Our task is to find the pressure at which FeBN2 (P-3m1) has a volume per atom of 8.819 Å³, within 0.050 Å³. We shall do this by running LDA calculations in CP2K 2026.2. Runs are possible at 0, 2, 4 and 8 GPa, and at no other settings in between or beyond these.

Starting at 8 GPa, we obtain 8.412 Å³. So far the value is too low. Since pressure lowers the volume per atom, the next setting to try is 2 GPa, which gives 9.101 Å³. If we draw a straight line through the last two results, it meets the target at roughly 4.5 GPa. We therefore run at 4 GPa, the closest available setting, and get 8.828 Å³. That falls within the tolerance, and the search is complete.

For reference, here are all of the runs from this example, in the order we made them.

```json
[
  {"pressure (GPa)": 8, "volume per atom (Å³)": 8.412},
  {"pressure (GPa)": 2, "volume per atom (Å³)": 9.101},
  {"pressure (GPa)": 4, "volume per atom (Å³)": 8.828}
]
```